Which of 8 crystals that contain gallium has an elastic constant C11 of 206.26 GPa, within 8.00 GPa? The elastic constant C11 is calculated for one candidate at a time with PBEsol+D3(BJ) in GPAW 26.7.0. The table lists the volume per atom of each candidate, taken from earlier calculations.

```
candidate	volume per atom (Å³)
GaBP2 (R3m)	15.55
GaN (zinc blende)	11.68
GaBi (zinc blende)	30.52
GaAs (wurtzite)	22.37
GaInSe2 (P4/mmm)	21.55
GaSb (zinc blende)	27.60
GaAl3N4 (P-43m)	10.70
GaBP2 (P3m1)	15.48
```

Earlier calculations on crystals that contain gallium show volumes per atom and elastic constants C11 mostly moving in opposite directions: a larger volume per atom tends to come with a lower elastic constant C11. The search relies on this.

GaBP2 (P3m1) is calculated first and gives 215.52 GPa. The value is too high. Moving to a larger volume per atom, we take GaBP2 (R3m), whose volume per atom is 15.55 Å³, and obtain 211.07 GPa. With this result, the crystal fits the target of 206.26 GPa, and no further candidates are needed. The search took two runs.